## Crystals of space group Amm2 screened for maximum zone-centre phonon frequency without LO shift

The search looks among 11 crystals of space group Amm2 for one with a maximum zone-centre phonon frequency without LO shift of 791 cm⁻¹ ± 20 cm⁻¹. Candidates are calculated one by one with PBE in VASP 6.6.1. Earlier calculations already provide the volume per atom for each candidate. These values are:

| candidate | volume per atom (Å³) |
|---|---|
| Na4SeS | 22.153 |
| Al4BiP3 | 23.454 |
| Au4SeS | 25.916 |
| Zr3TiN2 | 15.257 |
| MgCd3S4 | 25.302 |
| SiPN3 | 11.019 |
| CdHg3SeS3 | 27.705 |
| Al4Sb3As | 28.513 |
| Sr2ZrTiO6 | 13.421 |
| MgZn2CdO4 | 14.027 |
| KLaHf2O6 | 14.102 |

Earlier results for crystals of space group Amm2 show that those with a larger volume per atom mostly have a lower maximum zone-centre phonon frequency without LO shift. This guides the choice of candidates. For Al4Sb3As, the first candidate, the maximum zone-centre phonon frequency without LO shift comes out at 340 cm⁻¹. Since the value is below the target, the next candidate has a smaller volume per atom: Zr3TiN2 at 15.257 Å³, giving 541 cm⁻¹. Too low. Next is SiPN3, whose volume per atom is smaller at 11.019 Å³. Result: 1105 cm⁻¹. The last two results, on a straight line, place the target near a volume per atom of 13.378 Å³. We take Sr2ZrTiO6, the closest of the rest at 13.421 Å³, and obtain 785 cm⁻¹. This crystal meets the target of 791 cm⁻¹, and the search stops here.